# Finding the pressure that gives PbTiO3 (cubic perovskite) a chosen volume per atom

This part searches for a value of the pressure that brings the volume per atom of PbTiO3 (cubic perovskite) to 11.77 Å³. Results within 0.03 Å³ count as a match. The method is r2SCAN, and the program is VASP. The set of possible settings is 0, 4, 8 and 12 GPa, and no others can be run.

The first calculation is at 0 GPa. The result is 12.23 Å³. So far the result is too high. Since pressure lowers the volume per atom, the next setting should be 8 GPa. The run with 8 GPa gives 11.77 Å³. This is within the tolerance. The search is complete.